Search among crystals that contain bismuth for a crystal with a set volume per atom

It is to be found which of 15 crystals that contain bismuth reaches a volume per atom of 18.68 Å³ to within 0.90 Å³. For this, SevenNet-0 calculations in SevenNet are run on one candidate at a time.

Known values of the mean atomic mass are available for every candidate, as listed here.

```
candidate      structure  mean atomic mass (u)
Sn4BiSb3O14         R-3m                 57.87
Al2BBiO6              C2                 36.97
TaPb2BiO6           Amm2                 90.03
PbBi2Te4           I-4m2                162.22
In2Bi             P6/mmm                146.21
CaMg2Bi2           P-3m1                101.33
In2Pd3Bi2           C2/m                138.12
GaBiO3              R-3c                 65.34
Sr2CuBiO6          Fm-3m                 54.38
Li4TaNb2BiO12         R3                 39.77
Cd3Bi2             Pn-3m                151.04
In2BiAs            P-4m2                128.39
K4AgAuBiSb            Cm                 99.00
LaPb2BiO6         P4/mmm                 85.83
La2ScBiO6             R3                 62.77
```

The selection is guided by a trend seen in earlier results for crystals that contain bismuth: where the mean atomic mass is higher, the volume per atom is mostly larger as well. A first calculation was made for K4AgAuBiSb, giving 35.51 Å³. The last result lies above the target, which points to a crystal with a lower mean atomic mass. Al2BBiO6, at 36.97 u, produces 12.21 Å³. Drawing a straight line through the last two results gives a mean atomic mass of about 54.19 u for the target. Among those left, Sr2CuBiO6 (54.38 u) is nearest, and it yielded 13.71 Å³. To bring the result up, a candidate with a higher mean atomic mass is needed. The next calculation is for LaPb2BiO6, with a mean atomic mass of 85.83 u, and gives 17.65 Å³. A straight line through the last two results puts the target at a mean atomic mass of about 94.05 u. Of the remaining candidates, TaPb2BiO6 comes nearest (90.03 u), and it gave 17.74 Å³. At this stage the search is considered complete, with no crystal found. The results so far, read together with the search rule, point to a mean atomic mass between 90.03 u and 99.00 u. No untried candidate is located in that range. Of all the results, the one for TaPb2BiO6 came closest, at 17.74 Å³. The total effort amounted to five runs.